## Selection of films that contain scandium by ionisation energy

Among 13 films that contain scandium, a crystal with an ionisation energy of 4.43 eV within 0.06 eV is sought. The ionisation energy is obtained for one candidate after another from r2SCAN calculations in VASP. The following table summarises the band gap of the candidates, taken from earlier calculations.

| candidate | crystal structure | film | band gap (eV) |
|---|---|---|---|
| ScTaO4(010) | P-1 | 10.2 Å | 2.95 |
| ScGaN2(11-20) | P3m1 | 6.7 Å | 2.33 |
| ScAlN2(11-20) | P3m1 | 6.7 Å | 2.62 |
| YScInN3(100) | C2/m | 14.7 Å | 0.87 |
| YSc4N5(100) | I4/m | 3.6 Å | 1.28 |
| Y2ScAlO6(11-20) | P-6m2 | 3.5 Å | 4.09 |
| Sc3InN4(100) | I4/mmm | 6.8 Å | 1.65 |
| YSc2InN4(100) | I4/mmm | 7.0 Å | 1.39 |
| Sc2GaN3(100) | Cmc2_1 | 10.7 Å | 1.38 |
| Sc2InN3(010) | Immm | 6.9 Å | 1.55 |
| Cs2ScCoBr6(10-10) | P-3m1 | 13.1 Å | 1.19 |
| YSc2In3N6(100) | C2/m | 20.9 Å | 1.77 |
| Sc3AlN4(010) | C2/m | 7.7 Å | 0.93 |

Within films that contain scandium, earlier results show a higher ionisation energy for most of those with a larger band gap. This serves as a guide in choosing among the candidates. The search begins with YScInN3(100). Its ionisation energy is calculated as 3.18 eV. Since the result falls short of the target, the next candidate should have a larger band gap. This is ScGaN2(11-20) (2.33 eV), which gives 4.57 eV. The result lies above the target, so YSc2In3N6(100) is taken next because of its smaller band gap of 1.77 eV. It gives 4.42 eV. This is the crystal that was sought, and the search ends.